# Crystals that contain sulfur: picking a crystal with the desired minimum direct gap

There are 10 crystals that contain sulfur to choose from, and the goal is a minimum direct gap of 3.744 eV within 0.100 eV. Candidates are calculated in turn with mBJ in VASP 6.6.1. Before these calculations, the structures had been relaxed with PBE. The mean atomic mass is already known for every candidate and is listed below.

```json
[
  {"candidate": "NaAgH2S2", "structure": "Pccm", "mean atomic mass (u)": 33},
  {"candidate": "Au2S3", "structure": "Fdd2", "mean atomic mass (u)": 98},
  {"candidate": "Mg2ZnCdS4", "structure": "I-42m", "mean atomic mass (u)": 44},
  {"candidate": "Mg2Zn3SeS4", "structure": "R3m", "mean atomic mass (u)": 45},
  {"candidate": "LiNbS3", "structure": "R3c", "mean atomic mass (u)": 39},
  {"candidate": "GeSnTeS", "structure": "Cm", "mean atomic mass (u)": 88},
  {"candidate": "KYS2", "structure": "R-3m", "mean atomic mass (u)": 48},
  {"candidate": "HfPt2SnS8", "structure": "C2/m", "mean atomic mass (u)": 79},
  {"candidate": "AgGaS2", "structure": "R3m", "mean atomic mass (u)": 60},
  {"candidate": "Zn5Se2S3", "structure": "R3m", "mean atomic mass (u)": 58}
]
```

The choice follows a trend seen in earlier results for crystals that contain sulfur: those with a higher mean atomic mass mostly have a smaller minimum direct gap. For NaAgH2S2, the first candidate, the result is 3.874 eV. The last result lies above the target. Going to a higher mean atomic mass, the choice is Mg2ZnCdS4 with 44 u, giving 3.745 eV. The value is acceptably close to 3.744 eV, which makes this crystal the answer.